The task was to find which of 9 crystals that contain gallium had a minimum direct gap of 4.8 eV, within 0.2 eV. The minimum direct gap was calculated with HSE06 in the unnamed code for one candidate at a time. The geometries came from an earlier relaxation with r2SCAN.

For all candidates, the mean atomic mass was available in advance, as listed in the following table.

| candidate | structure | mean atomic mass (u) |
|---|---|---|
| AlGaIn3Sb5 | R3m | 105.00 |
| GaInTe2 | I222 | 109.94 |
| Ga4In3Sb7 | R3m | 105.41 |
| Ga5SbAsP3 | R3m | 63.82 |
| GaCuSiO4 | Cc | 32.19 |
| ScGaSiGeO7 | P1 | 29.76 |
| GaInO3 | R32 | 46.51 |
| LiGaTe2 | P3m1 | 82.97 |
| Ga2O3 | R-3c | 37.49 |

Among crystals that contain gallium, earlier results indicated that the minimum direct gap was mostly smaller where the mean atomic mass was higher. The search was guided by this.

We started with ScGaSiGeO7, which gave 5.8 eV.

That was too high, so a crystal with a higher mean atomic mass came next: Ga2O3, whose mean atomic mass was 37.49 u. It gave 4.9 eV.

This was the crystal we had been looking for, and the search ended there.